A search for a wanted transverse speed of sound among crystals of space group Pm-3m

This search covers 9 crystals of space group Pm-3m. The target transverse speed of sound is 3.839 km/s, with a tolerance of 0.090 km/s. One candidate at a time is calculated with SevenNet-l3i5, using SevenNet 0.13.0. We already have the mean nearest-neighbour distance of each candidate from earlier calculations. The values are as follows.

```
candidate  mean nearest-neighbour distance (Å)
Mg3CdO4                                  2.224
Cr3InN4                                  2.166
ZnCu3O4                                  2.128
Pt4Se3S                                  2.627
La3ZrO                                   2.752
Ce3ZrO8                                  2.293
VMn3N                                    2.006
CoRu2Sn                                  2.605
LaB6                                     1.858
```

Earlier results for crystals of space group Pm-3m help here. In them, mean nearest-neighbour distance and transverse speed of sound mostly move in opposite directions. The choice of candidate follows from this.

La3ZrO is the first candidate. It gives a transverse speed of sound of 1.634 km/s.

The result is too low. The search moves to a smaller mean nearest-neighbour distance. The next candidate is ZnCu3O4, at 2.128 Å. It yields 2.647 km/s.

Since the result is too low, the next candidate has a smaller mean nearest-neighbour distance. It is LaB6, whose mean nearest-neighbour distance is 1.858 Å. The calculation gives 4.237 km/s.

Drawing a straight line through the two latest results gives a mean nearest-neighbour distance of about 1.926 Å. The nearest candidate left is VMn3N, with a mean nearest-neighbour distance of 2.006 Å. Its result is 3.781 km/s.

This value is close enough to 3.839 km/s. The search is complete after four runs.